Which of 14 crystals of space group R3m that contain selenium has a volume per atom of 26.12 Å³, within 0.30 Å³? The volume per atom was calculated for one candidate at a time with optB88-vdW in SIESTA 5.4.2.

The following table gives the previously known mean atomic mass for every candidate.

| candidate | mean atomic mass (u) |
|---|---|
| ScBiTeSe2 | 108 |
| Cd2TeSe | 108 |
| ZnCdSe2 | 84 |
| Ge2Sb4Te5Se3 | 108 |
| Mg5Se2S3 | 38 |
| Sc4Ge2Te5Se3 | 86 |
| Mg4CdSe2S3 | 46 |
| Zn4CdSe2S3 | 63 |
| GaTlTeSe | 120 |
| Hg2TeSe | 152 |
| GaSe | 74 |
| Hg7Se3S4 | 126 |
| GaAuTeSe | 118 |
| ZnHg6Te6Se | 151 |

The selection is guided by earlier results for crystals of space group R3m that contain selenium: in these, a higher mean atomic mass mostly goes with a larger volume per atom. The value obtained for Mg4CdSe2S3, the starting candidate, is 25.24 Å³. As the result falls short of the target, the search moves to a higher mean atomic mass. The next candidate, Zn4CdSe2S3 (63 u), yields 22.34 Å³. The result for Zn4CdSe2S3 does not follow the expected trend and moves away from the target. The mean atomic mass is therefore only a partial guide, and further candidates are considered. To raise the result, a candidate with a higher mean atomic mass is needed. ScBiTeSe2, at 108 u, gives 28.52 Å³. The last two results define a straight line. It reaches the target at a mean atomic mass of about 91 u. Among those left, Sc4Ge2Te5Se3 is closest, at 86 u, and gives 29.68 Å³. Contrary to the rule of thumb, the result for Sc4Ge2Te5Se3 moved away from the target, so the mean atomic mass is evidently not the only factor. The search continues. To lower the result, a candidate with a lower mean atomic mass is needed. GaSe, at 74 u, gives 25.97 Å³. This crystal meets the target within the tolerance and is the one sought.